The task is to determine the pressure that brings the lattice parameter c of TaNb2VN4 (Pmm2) to 5.0201 Å ± 0.0020 Å, by calculations with r2SCAN in VASP. The accessible settings are limited to 0, 3, 6 and 9 GPa.

The first run, at 6 GPa, gives 4.9890 Å. It is established that pressure usually shortens the lattice parameters. With the value so far too low, the search continues at 0 GPa. The result is 5.0201 Å. This is within the tolerance, and the search ends.